This section records a search for the biaxial strain in the (0001) plane that brings the mean nearest-neighbour distance of Mg4Te3Se (P3m1) to 2.672 Å, with a tolerance of 0.001 Å. All runs use LDA in VASP. Calculations are available only at the following settings: -1.5, -1, -0.5 and 0 %.

At -1 %, the first run yields 2.668 Å. Because stretching a crystal usually moves its atoms apart, a value that is too low points the search towards 0 %, where the result is 2.676 Å. A straight line through the last two runs reaches the target at about -0.50 %. The nearest available setting is -0.5 %, which gives 2.672 Å. This value is acceptable, being within the tolerance, and the search concludes with three runs in all.